### Screening crystals of space group P4/mmm that contain tungsten for a target formation energy

I have 13 crystals of space group P4/mmm that contain tungsten to choose from, and I want one with a formation energy of 0.12 eV/atom within 0.02 eV/atom. I compute the formation energy for one candidate at a time, with r2SCAN in VASP 6.6.1. For each candidate, the mean nearest-neighbour distance from earlier calculations is listed below.

<table>
<tr><th>candidate</th><th>mean nearest-neighbour distance (Å)</th></tr>
<tr><td>PtWMo2</td><td>2.78</td></tr>
<tr><td>Ti2TaRu4W</td><td>2.69</td></tr>
<tr><td>TaRu3W4</td><td>2.72</td></tr>
<tr><td>HfNbW2Mo4</td><td>2.77</td></tr>
<tr><td>PtRhW6</td><td>2.79</td></tr>
<tr><td>TaAlW4Mo2</td><td>2.74</td></tr>
<tr><td>NbCo6W</td><td>2.51</td></tr>
<tr><td>WMo3</td><td>2.73</td></tr>
<tr><td>VWSi2Ge2</td><td>2.56</td></tr>
<tr><td>Zr2TaAlW4</td><td>2.81</td></tr>
<tr><td>W2MoO9</td><td>1.90</td></tr>
<tr><td>HfW</td><td>2.82</td></tr>
<tr><td>TaAl6W</td><td>2.70</td></tr>
</table>

Earlier results for crystals of space group P4/mmm that contain tungsten indicate that the formation energy tends to be higher when the mean nearest-neighbour distance is larger, so I chose candidates with this in mind.

1. The first candidate is HfW, with a formation energy of 0.36 eV/atom.
2. The value is above the target. I therefore chose TaRu3W4, with its smaller mean nearest-neighbour distance of 2.72 Å, and got 0.09 eV/atom.
3. A straight line through the last two results puts the target at a mean nearest-neighbour distance of about 2.73 Å. Of the remaining candidates, WMo3 comes nearest (2.73 Å), and it gives 0.00 eV/atom.
4. The rule of thumb failed for WMo3, whose result moved away from the target. The mean nearest-neighbour distance alone does not settle it, so the search continues. Since the result is too low, I moved to PtWMo2, whose mean nearest-neighbour distance is larger at 2.78 Å. The result is -0.04 eV/atom.
5. Against the rule of thumb, PtWMo2 took the result further from the target. The mean nearest-neighbour distance is clearly not the only factor, and the search goes on. Since the result is too low, I moved to Zr2TaAlW4, whose mean nearest-neighbour distance is larger at 2.81 Å. The result is 0.21 eV/atom.
6. Since the result is too high, I moved to PtRhW6, whose mean nearest-neighbour distance is smaller at 2.79 Å. The result is 0.11 eV/atom.

This is the crystal I was looking for, so the search ends after six runs.